### Finding the pressure that gives NaLi2Sb (Heusler) the wanted lattice parameter a

At which pressure does the lattice parameter a of NaLi2Sb (Heusler) come to 6.55 Å, within 0.02 Å? Calculations with PBEsol in GPAW answer this. Keep in mind that calculations are possible at 0, 2.5, 5 and 7.5 GPa only.

We start at 5 GPa and obtain 6.50 Å. So far the result is too low, and it is known that pressure usually shortens the lattice parameters. The search therefore continues with 0 GPa and obtains 6.78 Å. The target lies between the results at 0 GPa and 5 GPa, so the next run is at 2.5 GPa, between the two. It gives 6.62 Å. In the end, neither 2.5 GPa nor 5 GPa gives a result within the tolerance, although 6.55 Å lies between their results and the two settings are neighbours. The closer one is 5 GPa, at 6.50 Å. A straight line through both results hits the target near 4.0 GPa.